The aim here is a strain normal to the plane of −0.9 % for Sr2TiNbO6 (P4/mmm), to within 0.1 %, by adjusting the biaxial strain in the (110) plane. Each trial is a calculation with PET-OMat-S in UPET. The calculations can only be carried out at a fixed set of settings, namely -1.6, -0.8, +0.8 and +1.6 %.

Starting at −1.6 %, the calculation returns 1.0 %. It is known that a crystal that is stretched in a plane usually gets thinner across it. Because the result obtained so far is too high, the next run uses +0.8 %, and it yields −0.5 %.

The last two points, joined by a straight line, suggest about +1.44 %. So the next run is at +1.6 %, the nearest setting, with a result of −0.9 %. This result is within the tolerance, which brings the search to an end.